**Estimated Vickers hardness among crystals that contain silicon**

The question here is which of 13 crystals that contain silicon reaches an estimated Vickers hardness of 8.83 GPa, give or take 0.70 GPa. We calculated the estimated Vickers hardness one candidate at a time, using PET-OMat-S in UPET.

Earlier calculations give us the formation energy of each candidate, listed in the following table.

```
candidate         formation energy (eV/atom)
Si3Ge3N8 (C2)                          -0.55
SiGe5N8 (F-43m)                        -0.12
Si2Ge (I4_1/amd)                        0.02
Si5SnN8 (Pm)                           -0.83
Si7Sn5 (Cm)                             0.16
Si3Ge2Sn (P3m1)                         0.10
Si2Ge2Sn (R3m)                          0.10
Si8Ge2SnC (Cm)                          0.19
Si13Ge (R3m)                            0.00
Si5SnC6 (P3m1)                          0.01
Si2Ge3Sn (I-4m2)                        0.07
Si6Ge3Sn2C (Cm)                         0.26
Si5Ge6Sn (Pm)                           0.05
```

To pick candidates, we used a trend from earlier results for crystals that contain silicon. There, a higher formation energy mostly comes with a lower estimated Vickers hardness.

For Si2Ge3Sn, our first candidate, we get an estimated Vickers hardness of 5.84 GPa. The result is too low. Si13Ge, with a formation energy of 0.00 eV/atom, is a candidate with a lower formation energy, and it gives 8.88 GPa. This crystal fits the target of 8.83 GPa, and the search ends after two runs.